The search concerned Hf2P (P-62m): at which biaxial strain in the (0001) plane would its density be 12.03 g/cm³, within 0.04 g/cm³? It was carried out with r2SCAN in GPAW. No settings other than -3, -1.5, 0, +1.5 and +3 % could be used for the runs.

The value obtained in the first run, at +3 %, was 11.74 g/cm³.

The value obtained so far was too low. Since stretching a crystal usually lowers its density, the next run used +1.5 %, which gave 11.82 g/cm³.

A linear estimate from the last two runs placed the target near -2.4 %. The run was made at the nearest available setting, -3 %, and gave 12.46 g/cm³.

By a linear estimate through the last two points, the target lay at about 0.0 %. At 0 %, the nearest setting that could be used, the result was 12.03 g/cm³.

It fell within the tolerance, so the search stopped at this point.